Which pressure puts the volume per atom of CuAg2Sn (P3m1) where we want it

To find the pressure that brings the volume per atom of CuAg2Sn (P3m1) to 17.8 Å³ (within 0.2 Å³), I ran a series of r2SCAN calculations with VASP. You can't pick an arbitrary value here. Runs are possible only at 0, 5, 10 and 20 GPa.

Starting at 0 GPa, the run gives 18.1 Å³. At this point the result is too high. The physics helps here: pressure lowers the volume per atom. So 5 GPa is the sensible next step, and it returns 17.2 Å³. Between 0 GPa and 5 GPa the result passes through 17.8 Å³, yet both land outside the tolerance. There is no setting in between to try. Of the two, 0 GPa comes closer, giving 18.1 Å³. Interpolating linearly, the target would be reached at roughly 1.7 GPa.